A set mean nearest-neighbour distance sought among crystals that contain silver

The question was which of 13 crystals that contain silver came to a mean nearest-neighbour distance of 2.4936 Å, within 0.0300 Å. Candidates were calculated one after the other with PBEsol in VASP.

Candidates, with their mean atomic mass already known:

```json
[
  {"candidate": "RbAgO (P4/nmm)", "mean atomic mass (u)": 70},
  {"candidate": "TaAlAg2 (Pccm)", "mean atomic mass (u)": 106},
  {"candidate": "Cr3Ag2TeSe6 (P-62m)", "mean atomic mass (u)": 81},
  {"candidate": "AgMo3 (Cmmm)", "mean atomic mass (u)": 99},
  {"candidate": "AlAgMo2O8 (P2/c)", "mean atomic mass (u)": 38},
  {"candidate": "AgPbBO4 (I-4)", "mean atomic mass (u)": 56},
  {"candidate": "AlAgPtRu (F-43m)", "mean atomic mass (u)": 108},
  {"candidate": "Mn3Ni2AgP3 (Amm2)", "mean atomic mass (u)": 54},
  {"candidate": "InAgO (Cmme)", "mean atomic mass (u)": 80},
  {"candidate": "CuAgPdBi (P3m1)", "mean atomic mass (u)": 122},
  {"candidate": "Cu3Ag3Pt (Cmcm)", "mean atomic mass (u)": 101},
  {"candidate": "Na3Al2AgB2S8 (C2)", "mean atomic mass (u)": 32},
  {"candidate": "Ag6AsPO8 (P23)", "mean atomic mass (u)": 55}
]
```

Guide for the choice: in earlier results for crystals that contain silver, those with a higher mean atomic mass mostly also had a larger mean nearest-neighbour distance.

The first crystal calculated was TaAlAg2, with a result of 2.6651 Å. Result too high. Moved to a lower mean atomic mass with AgMo3 (99 u): 2.6918 Å. Against the rule of thumb, the value for AgMo3 moved further from the target. So the mean atomic mass was not the only factor, and the search continued. Since the value was too high, the next candidate needed a lower mean atomic mass. Cr3Ag2TeSe6, at 81 u, was run and gave 2.4776 Å. The value fell within the tolerance, so the search ended with this crystal.